Calculations with MACE-MPA-0 in MACE determine the longitudinal speed of sound of 8 crystals of three elements, one at a time, until one comes to 3.073 km/s, within 0.200 km/s.

The table lists the mean nearest-neighbour distance of each candidate from earlier calculations.

| candidate | mean nearest-neighbour distance (Å) |
|---|---|
| InAgSb2 (P-6m2) | 2.956 |
| Si18GeSn (Cm) | 2.377 |
| Al3Ga4As7 (Cm) | 2.477 |
| HfVO4 (P-42_1m) | 1.960 |
| SiGe7Sn2 (Cm) | 2.485 |
| Cd4As2Se (P-6m2) | 2.615 |
| Ta2Nb3C5 (Immm) | 2.235 |
| TiNiGe (P-62m) | 2.472 |

Earlier results for crystals of three elements show that those with a larger mean nearest-neighbour distance mostly have a lower longitudinal speed of sound. This trend guided the choice of candidates. The search starts with Si18GeSn, which gives 7.237 km/s. The target lies below this value, so InAgSb2, at a larger mean nearest-neighbour distance of 2.956 Å, is calculated next: 2.971 km/s. This is the crystal sought. The search took two runs.